## A target volume per atom among crystals that contain calcium

The question now is which of 13 crystals that contain calcium has a volume per atom of 23.16 Å³, to within 0.80 Å³. I calculate the volume per atom with MACE-MPA-0 in MACE 0.3.16, one candidate at a time. What I have to start with is the mean atomic mass of each candidate, listed below.

```
candidate  structure  mean atomic mass (u)
Ba3CaAs2O     P4/mmm                    88
CaAlGaTe4       I222                    92
CaTi2SnO6     P4/mmm                    35
CaGeBN        P4/nmm                    34
Ca2Zn5O7         R3m                    37
CaSiGe2S5         Cm                    42
Ca3GaO         Pm-3m                    41
Ca2LiInO4     P4/mmm                    33
Ca3Cu8         Im-3m                    57
Ca3PbO         Pm-3m                    69
CaCr2O4       spinel                    30
Ca2NbSnO6       I4/m                    39
SrCaNb2O6      Fm-3m                    41
```

Within crystals that contain calcium, earlier results point to a trend: the mean atomic mass and the volume per atom mostly increase together. I choose the next candidate with this in mind.

My first choice is Ca2Zn5O7, with a result of 13.98 Å³.

The result is too low. The next candidate should have a higher mean atomic mass, so I take Ca3Cu8, with 57 u, and obtain 17.32 Å³.

Drawing a straight line through the two latest points, I expect the target at a mean atomic mass of about 92 u. I take CaAlGaTe4, at 92 u, the nearest one left, and obtain 32.62 Å³.

From a linear estimate based on the last two results, the target should lie near a mean atomic mass of 70 u. The closest remaining candidate is Ca3PbO (69 u). It gives 23.62 Å³.

That meets the target 23.16 Å³ within the tolerance, so the search ends with this crystal.